Volume per atom of Sb2Te3 (R-3m) as a function of strain along [1-100] under uniaxial stress

For Sb2Te3 (R-3m), the volume per atom is to be brought to 33.48 Å³, within 0.02 Å³, by choice of strain along [1-100] under uniaxial stress. Each run is a calculation with optB88-vdW in VASP. Only the following settings are available for calculation: -1.6, -0.8, 0, +0.8 and +1.6 %.

Starting at 0 % gives 33.53 Å³. With the value too high, the next setting is chosen on the side indicated by physics: stretching a crystal usually gives it more volume. This gives -1.6 %, with the result 33.36 Å³. The linear estimate from the last two runs is about -0.47 %. The next run is at the nearest setting, -0.8 %, and gives 33.45 Å³. Result: no setting is within the tolerance. The target 33.48 Å³ is bracketed by the neighbours -0.8 % and 0 %, but both miss it. Closest: -0.8 %, with 33.45 Å³. Linear estimate for the target: about -0.50 %.